**The lattice parameter b of TiWGe2 (Pmm2) as a function of share of Ge replaced by Ga**

We search for the share of Ge replaced by Ga that brings the lattice parameter b of TiWGe2 (Pmm2) to 4.084 Å within 0.005 Å, using PET-OMAD-S in UPET. Runs are available at 0, 6.25, 12.5 and 25 % and at no other setting.

We start at 12.5 % and obtain 4.105 Å. Too high so far. Lacking a direction from a single run, we calculate at 0 % and obtain 4.063 Å. The last two runs define a straight line that hits the target at about 6.2 %. We calculate at the nearest available setting, 6.25 %, which gives 4.086 Å. The result lies within the tolerance, which ends the search after three runs.